## Selection among crystals that contain manganese by maximum atomic spin moment

The task is to find, among 14 crystals that contain manganese, one with a maximum atomic spin moment of 4.05 μB ± 0.10 μB. The candidates are calculated one after another with PBEsol in SIESTA. Earlier calculations have already determined the volume per atom of each candidate. These values are listed here.

```
candidate,volume per atom (Å³)
MnCo2Pd5 (Pm),13.54
Mn4HgPb (P-6m2),16.15
MnGa4 (Im-3m),17.07
LaMnCu2 (P4/mmm),17.04
Mn2HN (R-3m),7.36
MnRhBiAs (P3m1),19.18
MnZn5Te6 (P3m1),29.12
MnFePt2 (I-4m2),13.88
MnIn4Au (I422),21.13
MnZnS2 (Cm),19.81
Mn2CuSbSe4 (Cm),23.79
MnCdSe2 (R3m),26.56
Ti3MnS6 (R-3),16.54
MnCo (P4/mmm),10.17
```

The choice is guided by a trend seen in earlier results for crystals that contain manganese: where the volume per atom is larger, the maximum atomic spin moment is mostly larger.

We start with MnGa4, which gives 1.08 μB.

This is too low, so a crystal with a larger volume per atom is taken next: MnZn5Te6, with 29.12 Å³. It gives 4.64 μB.

A linear estimate places the target near a volume per atom of 27.12 Å³. The next candidate is MnCdSe2 (26.56 Å³), the closest of those remaining, with a result of 4.66 μB.

Against the rule of thumb, MnCdSe2 lies further from the target than the previous candidate. Factors other than the volume per atom also play a part. The search continues. Since the value exceeds the target, we turn to a crystal with a smaller volume per atom, Mn2CuSbSe4 (23.79 Å³). Its result is 4.12 μB.

Its result lies within the tolerance, so this is the crystal that was looked for.